## Finding the biaxial strain in the (0001) plane that gives BP (wurtzite) a wanted band gap

We look for the biaxial strain in the (0001) plane that brings the band gap of BP (wurtzite) to 1.815 eV, allowing a deviation of 0.010 eV. The runs are G0W0@PBE calculations carried out in VASP 6.6.1. The crystal structures had been relaxed beforehand with a different method, r2SCAN. Calculations are available only at -0.5, 0, +0.5 and +1 %, so the answer has to be chosen from among these settings.

At 0 %, the first run gives a value of 1.684 eV. Since the result is too low and a single point gives no direction, a second run at +1 % is needed. It yields 1.816 eV. With this result inside the tolerance, the search is finished. By interpolation between the runs, the exact target of 1.815 eV corresponds to about +0.992 %.